Matching a wanted maximum atomic spin moment among crystals of space group Cmmm

Candidate by candidate, revPBE calculations in SIESTA test 9 crystals of space group Cmmm for a maximum atomic spin moment within 0.1 μB of 4.6 μB.

The following table collects the volume per atom of each candidate, as known from earlier calculations.

```
candidate  volume per atom (Å³)
VWO4                       11.0
FeCoF4                     12.7
FeSnF4                     16.5
FeNiF4                     12.5
NbVO4                      11.3
TiTaO4                     11.6
TaVO4                      11.4
Ti3WO8                     11.1
MnFeF4                     13.5
```

Earlier results for crystals of space group Cmmm show that those with a larger volume per atom mostly have a larger maximum atomic spin moment as well. This trend guides the choice of candidates.

We begin with NbVO4, which gives 1.7 μB. Too low. We turn to MnFeF4, whose volume per atom is larger at 13.5 Å³, and obtain 4.6 μB. That matches the target of 4.6 μB, and the search ends after two runs.